To determine which of 11 crystals of space group P4/mmm has a Debye temperature of 111 K (tolerance 20 K), successive PET-MAD-S 1.6 calculations were performed in UPET 0.3.1, one candidate at a time. The table below gives the mean nearest-neighbour distance of every candidate as known from previous calculations.

```
candidate  mean nearest-neighbour distance (Å)
GeSnS2                                  2.8187
CuAgCl2                                 2.6736
TaAl6W                                  2.6947
TiTaAl2                                 2.8209
Te                                      3.1866
TiAl2Ag                                 2.8139
TiNbB2                                  2.2829
CaHgF4                                  2.3728
Sr2VInO6                                2.0930
CsGeI2F                                 2.8607
AuPt                                    2.8337
```

In previous work on crystals of space group P4/mmm, crystals with a larger mean nearest-neighbour distance were found for the most part to have a lower Debye temperature. This observation informed the order in which candidates were examined. We began with Sr2VInO6, for which the Debye temperature was calculated to be 553 K. With the result above the target, the search moved to AuPt, whose mean nearest-neighbour distance is larger at 2.8337 Å, and obtained 180 K. Fitting a straight line to the last two results suggests a mean nearest-neighbour distance of roughly 2.9707 Å. CsGeI2F, at 2.8607 Å, is the closest of the candidates left and gave 180 K. The result lies above the target. The next candidate, Te, has a larger mean nearest-neighbour distance (3.1866 Å) and gave 123 K. This crystal thus satisfies the target of 111 K and concludes the search.